We determine the strain along [001] under uniaxial stress for which the density of Zr2HfN3 (Cm) comes to 9.261 g/cm³, within 0.007 g/cm³, by a sequence of calculations with r2SCAN in the unnamed plane-wave code. At settings other than -1.2, 0, +1.2 and +2.4 %, no runs could be done.

A first run is made at 0 %. It gives 9.365 g/cm³. The current result is too high, and stretching a crystal usually lowers its density. This fixes the side on which the next setting is chosen. At +1.2 % the calculation gives 9.316 g/cm³.

By a linear estimate based on the last two runs, the target lies at about +2.5 %. The next run is therefore at +2.4 %, with the result 9.265 g/cm³. This result is close enough to the target of 9.261 g/cm³, so the search stops here, after three runs in total.

The runs described above are listed below in the order in which they were carried out.

| strain (%) | density (g/cm³) |
|---|---|
| 0 | 9.365 |
| 1.2 | 9.316 |
| 2.4 | 9.265 |